Which biaxial strain in the (001) plane gives ZnCu2GeSe4 (I-42m) the mean nearest-neighbour distance we want?

Calculations with MACE-MPA-0, run in MACE 0.3.16, are used here to find the biaxial strain in the (001) plane that brings the mean nearest-neighbour distance of ZnCu2GeSe4 (I-42m) to 2.4391 Å within 0.0008 Å. The calculations can only be run at a fixed set of settings: 0, +1, +2 and +3 %.

To begin with, a calculation at +2 % yields 2.4452 Å. The result so far is too high, and physics points the way: stretching a crystal usually moves its atoms apart. Moving accordingly to +1 % gives 2.4395 Å. That meets the target within the tolerance, so no further runs are needed.